Matching the volume per atom to a target across crystals of the CsCl type

Among 11 crystals of the CsCl type, which reaches a volume per atom of 12.5 Å³ to within 0.8 Å³? GPAW calculations with PBEsol+D4, one candidate at a time, will tell.

Already available for every candidate is its mean atomic mass:

```
candidate,mean atomic mass (u)
RbAu,141.2
TiAl,37.4
TiRh,75.4
CsI,129.9
AlNi,42.8
AlCu,45.3
InPd,110.6
ZnNi,62.0
RuSi,64.6
PbTe,167.4
AlPt,111.0
```

Among crystals of the CsCl type, a higher mean atomic mass has mostly gone with a larger volume per atom in earlier results, and the search uses this.

1. AlNi comes first and gives 11.6 Å³.
2. Below the target. Next is AlCu, whose mean atomic mass is higher at 45.3 u, with a result of 12.7 Å³.

This crystal matches the target value 12.5 Å³, so the search stops after two runs.